# A search over the biaxial strain in its plane for a target mean nearest-neighbour distance of BiSbTe3 (single layer)

The aim is to find the biaxial strain in its plane at which the mean nearest-neighbour distance of BiSbTe3 (single layer) equals 3.09 Å to within 0.01 Å. I use r2SCAN+D4 calculations carried out with VASP. Calculations were feasible at -3, -1.5, 0, +1.5 and +3 % and at no other setting.

At 0 %, the first calculation yields 3.06 Å.

At this point my result was too low. It is known that stretching a crystal usually moves its atoms apart, so the next setting I chose was +3 %, and it yielded 3.09 Å. This matches the target of 3.09 Å within the tolerance, so I stopped the search after two runs.